# Screening crystals that contain molybdenum by Sommerfeld coefficient

The question is which of 13 crystals that contain molybdenum has a Sommerfeld coefficient of 2.6 mJ/(K²·mol of atoms), within 0.1 mJ/(K²·mol of atoms). The Sommerfeld coefficient is calculated with PBEsol+DMFT in w2dynamics, one candidate at a time. The crystal structures used here had been relaxed beforehand with r2SCAN. The DMFT results are for the paramagnetic state at 600 K.

Earlier calculations give the maximum instantaneous d-shell moment of each candidate, as listed in the table below.

```
candidate         max. instantaneous moment of a d shell (μB)
MoSiC2 (P6_3mc)                                           1.7
WMo3 (Fm-3m)                                              1.7
HfMoSi (Fmmm)                                             1.8
MoSi2 (Cmcm)                                              1.7
TaAlMoC (P6_3mc)                                          1.7
HfMoSi (P-62m)                                            1.8
VNi4Mo (Pmmn)                                             1.9
AlIrWMo (Pmmm)                                            1.7
Mo3Sn (Pm-3n)                                             1.8
Mo3Ge (P6_3/mmc)                                          1.7
ZrMoSi (Fmmm)                                             1.8
TaNb2MoC2 (P3m1)                                          1.7
MoSi2 (I4/mmm)                                            1.7
```

The choice is guided by earlier results for crystals that contain molybdenum, in which the maximum instantaneous d-shell moment and the Sommerfeld coefficient mostly rise together.

The crystal TaNb2MoC2 comes first, and its Sommerfeld coefficient turns out to be 1.0 mJ/(K²·mol of atoms). The value is too low, which points to a larger maximum instantaneous d-shell moment. The next choice, HfMoSi (Fmmm) at 1.8 μB, yields 1.6 mJ/(K²·mol of atoms). As the result is too low, the search moves to a larger maximum instantaneous d-shell moment and takes VNi4Mo (1.9 μB), which comes out at 2.5 mJ/(K²·mol of atoms). With this the result falls inside the tolerance, which identifies the crystal that was looked for.